# Finding the thickness of a film with (0001) faces at which TiNiO3 (R-3) reaches a target electron affinity

At what thickness of a film with (0001) faces is the electron affinity of TiNiO3 (R-3) 6.757 eV, to within 0.030 eV? We find out with PBE calculations in GPAW. Runs are possible only at 4.6, 9.2, 13.8 and 18.4 Å.

The first run, at 4.6 Å, gives 2.219 eV. The first run sits at an end of the available range, and its value is too low. This leaves settings on one side only. The next run uses 9.2 Å and gives 4.784 eV. The last step went the right way but not far enough, so the next run goes on to 18.4 Å. It gives 6.773 eV. This meets the target of 6.757 eV within the tolerance, and the search stops.